The target is a lattice parameter a of 6.514 Å with a tolerance of 0.010 Å, among 11 crystals with the Heusler structure that contain molybdenum. Calculations use PET-OMAD-S in UPET, one candidate at a time.

The mean atomic mass of each candidate is known in advance and given below.

```
candidate  mean atomic mass (u)
Ta2ZnMo                  130.81
TaWMo2                   139.17
TiTaMo2                  105.18
TaNbMo2                  116.44
TiNbMo2                   83.17
Ta2CdMo                  142.56
Ti2PtMo                   96.69
LiTa2Mo                  116.20
Ti2AlMo                   54.67
Ti2NiMo                   62.59
Al2NiMo                   52.15
```

In earlier results on crystals with the Heusler structure that contain molybdenum, the lattice parameter a was mostly larger for those with a higher mean atomic mass. This trend guides the choice.

The first candidate is Ti2NiMo, with a lattice parameter a of 6.080 Å.

Since the value falls short of the target, we pick TaWMo2, with a higher mean atomic mass of 139.17 u. Its result is 6.333 Å.

The last result is below the target, so Ta2CdMo follows, whose mean atomic mass of 142.56 u is higher. It yields 6.520 Å.

This crystal is the match, and the search concludes.